Search over biaxial strain in the (111) plane for a chosen density of TiCoSb (half-Heusler)

The question was at which biaxial strain in the (111) plane the density of TiCoSb (half-Heusler) would be 7.886 g/cm³, with a tolerance of 0.010 g/cm³. It was answered by runs with PET-OMAD-S in UPET. At no setting other than -3, -2, -1 and 0 % was a run possible.

The run at -3 % came first and gave 7.981 g/cm³.

The result up to this point was too high. Because stretching a crystal usually lowers its density, the setting was changed to -1 %. This gave 7.794 g/cm³.

A linear estimate from the last two runs gave about -2.0 %, and the calculation was therefore made at -2 %, the nearest setting, yielding 7.887 g/cm³.

This was within the tolerance, and the search ended.